# Which of the crystals of three elements meets a set mean nearest-neighbour distance

The target was a mean nearest-neighbour distance of 2.8689 Å, within 0.0400 Å, among 14 crystals of three elements. Calculations used PET-OMat-S in UPET, one candidate at a time. Known values of the mean atomic mass for the candidates were as follows.

| candidate | mean atomic mass (u) |
|---|---|
| Ti2AlO4 (spinel) | 27 |
| Mn2AlB2 (Cmmm) | 32 |
| V6PdPt (P4/mmm) | 76 |
| Pb2TeS (R-3m) | 144 |
| TaW2Mo (C2/c) | 161 |
| Na2MnCl4 (Pbam) | 35 |
| Si5SnC6 (P3m1) | 28 |
| TbGaAg2 (Heusler) | 111 |
| CuAg2Sn (Pmm2) | 99 |
| Zn2SeS (P-4m2) | 60 |
| Al4AsN3 (P-43m) | 28 |
| Ti2MnIr (P4/mmm) | 86 |
| Al3InCu2 (Fmm2) | 54 |
| LaMnCo (Imma) | 84 |

The search drew on earlier results for crystals of three elements, in which a higher mean atomic mass mostly coincided with a larger mean nearest-neighbour distance.

1. First, Na2MnCl4 was calculated. Its mean nearest-neighbour distance came out as 2.6227 Å.
2. Too low. A higher mean atomic mass was sought, and Zn2SeS, at 60 u, gave 2.4020 Å.
3. For Zn2SeS, the value went the wrong way despite the rule of thumb. The mean atomic mass alone did not decide the outcome, and the search went on. Since the value fell short of the target, TbGaAg2 was chosen for its higher mean atomic mass of 111 u. Its result was 2.9640 Å.
4. Linear estimate of the mean atomic mass at the target: about 102 u. Nearest remaining candidate: CuAg2Sn (99 u). Result: 2.8669 Å.

The match was found here, after four runs.